Here 13 crystals that contain tantalum are screened for a density of 8.4 g/cm³, within 0.3 g/cm³. The density of each candidate is computed separately with r2SCAN in VASP.

The following table lists the mean atomic mass, which is known for every candidate.

\begin{tabular}{lrr}
\hline
candidate & structure & mean atomic mass (u) \\
\hline
TiTa2Co9 & R3m & 78.35 \\
Li2TaNbO6 & C2 & 38.37 \\
HfTiTa2Si8 & Pm & 67.74 \\
Ta2Al & P4\_2/mnm & 129.63 \\
Ti2TaSi6 & C222 & 49.47 \\
Hf4TaNb2VN8 & Fmm2 & 77.73 \\
Ta2WMo2 & Fmmm & 147.53 \\
ZrTaSi & Ima2 & 100.09 \\
YTaCu8Ag2 & R3m & 82.83 \\
Li7TaAs4 & C2/c & 44.10 \\
Sr3HfTa2O9 & Cmmm & 63.15 \\
Ta2PdO6 & P-42\_1m & 62.70 \\
Li2Ta2CdO7 & I4/mmm & 50.02 \\
\hline
\end{tabular}

Earlier results for crystals that contain tantalum point to a relation between mean atomic mass and density. A higher mean atomic mass mostly comes with a higher density. The search is guided by this relation.

The search starts with Ta2Al, which gives 12.7 g/cm³. Since the result is too high, YTaCu8Ag2 is chosen next for its lower mean atomic mass of 82.83 u. It yields 9.8 g/cm³. A straight line through the last two points indicates a mean atomic mass of about 60.24 u, and Ta2PdO6, whose mean atomic mass of 62.70 u is the nearest among the rest, returns 8.6 g/cm³. This value is within the tolerance. The search thus ends after three runs with this crystal.